The aim was a volume per atom of 11.768 Å³ for MgZn3O4 (P3m1), with a tolerance of 0.010 Å³, reached by varying the biaxial strain in the (0001) plane. All runs were done in Quantum ESPRESSO 7.5 at the PBEsol level. Runs were available for -1, -0.5, 0, +0.5 and +1 %, and only for these.

A first run was made at +0.5 %. It gave 11.873 Å³. -0.5 % was run next and gave 11.763 Å³. It lay on the side indicated by physics, since stretching a crystal usually gives it more volume and the value so far had been too high.

Since this met the target within the tolerance, the search was complete after two runs. Exactly 11.768 Å³ corresponded to about -0.455 %, by interpolation between the runs.